On the share of Te replaced by S required for a prescribed lattice parameter a of WMo3Te8 (Pmm2)

Using VASP at the rev-vdW-DF2 level, we search for the share of Te replaced by S at which the lattice parameter a of WMo3Te8 (Pmm2) equals 3.1816 Å within 0.0200 Å. Calculations could be carried out only at 0, 25, 75 and 100 %.

A first calculation is made at 0 %, giving 3.5348 Å. A result that is too high at the outermost setting leaves only one direction open. The subsequent run therefore used 25 %, for which the value was 3.4419 Å. A linear estimate based on the last two runs places the target near 95 %. The closest available setting is 100 %, which yields 3.1680 Å. The value thus meets the target of 3.1816 Å within the stated tolerance, and the search ends here after three runs.